### Locating a wanted density of states near the Fermi level among crystals of space group P4/mmm

Among 13 crystals of space group P4/mmm, the search looks for a density of states near the Fermi level of 0.77 states/eV per atom, within 0.02 states/eV per atom. Each candidate receives its own calculation with mBEEF in VASP 6.6.1.

The following table gives the mean nearest-neighbour distance of each candidate from earlier calculations.

```
candidate  mean nearest-neighbour distance (Å)
Ba2TaFeO6                                2.146
LuGa5Co                                  2.571
Ca2TaFeO6                                2.077
BaSrTa2O6                                2.189
Al3NiRu2                                 2.530
Ti3NbMo4                                 2.729
BaCaTa2O6                                2.170
Sr2TaFeO6                                2.108
Al2SnPbO6                                1.991
NbVMo2                                   2.707
AlRu3W2                                  2.616
TiNbN2                                   2.149
Al4Ni3Ru                                 2.487
```

Earlier results for crystals of space group P4/mmm show that those with a larger mean nearest-neighbour distance mostly have a higher density of states near the Fermi level. This guides the choice of candidates. A calculation for BaSrTa2O6, the first candidate, gives a density of states near the Fermi level of 0.24 states/eV per atom. The value is too low, so AlRu3W2, with a larger mean nearest-neighbour distance of 2.616 Å, comes next and gives 0.76 states/eV per atom. This crystal is the one the search looks for, so the search stops here.